This search looks for a crystal among 12 films with (010) faces whose electron affinity comes to 4.342 eV, to within 0.060 eV. Each is calculated in turn with LDA in CP2K 2026.2. Geometry came from a prior PBEsol relaxation.

Earlier calculations supply band gap for all candidates, listed below.

| candidate | crystal structure | film | band gap (eV) |
|---|---|---|---|
| Ga2HgSe2(010) | – | 9 Å, Se at the surface | 0.7 |
| AlHO2(010) | Pnma | 7.1 Å | 3.9 |
| ScIn2Cu3O6(010) | C2/m | 14.8 Å | 0.6 |
| Ga2InAsP2(010) | Imm2 | 12.0 Å | 0.5 |
| Al5InAs3P3(010) | Cm | 6.0 Å | 0.4 |
| Al2B3P5(010) | Cm | 3.4 Å | 1.5 |
| GaCuSeS(010) | Cc | 15.4 Å | 0.8 |
| Ga4InAs2P3(010) | Cm | 7.9 Å | 1.0 |
| Sc3AlN4(010) | C2/m | 7.7 Å | 0.5 |
| Al3InBi3As(010) | Cm | 4.4 Å | 1.3 |
| Si3Ge4C(010) | Cm | 9.4 Å | 0.2 |
| Sb4Te3Se3(010) | C2/m | 4.1 Å | 1.0 |

Guide for the selection: in earlier results for films with (010) faces, band gaps and electron affinities mostly move in opposite directions.

1. Run 1, Al5InAs3P3(010): 5.162 eV.
2. This is too high, so a crystal with a larger band gap comes next: Al2B3P5(010), whose band gap is 1.5 eV. It gives 4.359 eV.

The result is close enough to 4.342 eV, so this crystal is the one. Search finished.